The aim is to find the strain along [0001] under uniaxial stress for which Ga4Te3Se (P3m1) has a volume per atom of 29.16 Å³, to within 0.04 Å³. Calculations with r2SCAN+D3(BJ), carried out in VASP, serve this purpose. Only the settings 0, +1, +2 and +3 % are accessible to calculation.

The starting point is 0 %, which gives 28.92 Å³. The result so far is too low. The relation that stretching a crystal usually gives it more volume determines the side on which the search continues, and the calculation at +2 % yields 29.43 Å³. According to a linear estimate from the last two runs, the target lies at about +0.9 %. The calculation is carried out at +1 %, the nearest available setting, and produces 29.18 Å³. The value falls within the accepted tolerance, which brings the search to an end after three runs.